Biaxial strain in the (110) plane required for a given volume per atom of ZnO (zinc blende)

At which biaxial strain in the (110) plane does the volume per atom of ZnO (zinc blende) come to 11.997 Å³, within 0.030 Å³? Calculations with PET-OMat-S, performed in UPET 0.3.1, are used to answer this. Calculations are available only at the following settings: -4.5, -3, -1.5 and 0 %.

At 0 %, the initial run gives 12.395 Å³. The value so far is too high. Since stretching a crystal usually gives it more volume, the next run uses -1.5 %, which gives 12.197 Å³. The linear estimate based on the last two runs is approximately -3.0 %. The closest setting that can be used is -3 %, and it yields 12.007 Å³. This meets the tolerance, and the search is complete after three runs.